This section searches 10 crystals of the Cu3Au type that contain platinum for a transverse speed of sound of 1.5 km/s, with a tolerance of 0.1 km/s. We compute the transverse speed of sound of one candidate after another with r2SCAN in the unnamed code.

The following table gives, for every candidate, the mean nearest-neighbour distance known from earlier calculations.

| candidate | mean nearest-neighbour distance (Å) |
|---|---|
| Ag3Pt | 2.865 |
| PdPt3 | 2.778 |
| VPt3 | 2.756 |
| TiPt3 | 2.772 |
| GaPt3 | 2.763 |
| ThPt3 | 2.982 |
| YPt3 | 2.896 |
| CoPt3 | 2.737 |
| TaPt3 | 2.808 |
| PtIr3 | 2.734 |

The choice of the next candidate follows a trend seen in earlier results for crystals of the Cu3Au type that contain platinum: a larger mean nearest-neighbour distance mostly comes with a lower transverse speed of sound. A first calculation, for VPt3, returns 2.6 km/s. Since the result exceeds the target, the next candidate has a larger mean nearest-neighbour distance. We take ThPt3 (2.982 Å) and find 1.6 km/s. The search ends with ThPt3, whose value of 1.6 km/s matches the target.